For In6TeSe4S (Cm), the question is which biaxial strain in the (001) plane gives a minimum direct gap of 0.91 eV, to within 0.03 eV. It is answered with PBE+D3(BJ) calculations in Quantum ESPRESSO. The choice of setting is confined to -3.6, -2.4, -1.2 and 0 %.

First run: 1.26 eV at -3.6 %. An extreme setting was tried first and gave too high a value. The remaining options all lie on one side, so -2.4 % comes next: 1.07 eV. The straight line through the two most recent runs meets the target at about -1.4 %. At -1.2 %, the nearest setting, the result is 0.92 eV. The result is close enough to the target, and no further runs are needed.

All runs described above are listed below in the order in which they were carried out.

| strain (%) | minimum direct gap (eV) |
|---|---|
| -3.6 | 1.26 |
| -2.4 | 1.07 |
| -1.2 | 0.92 |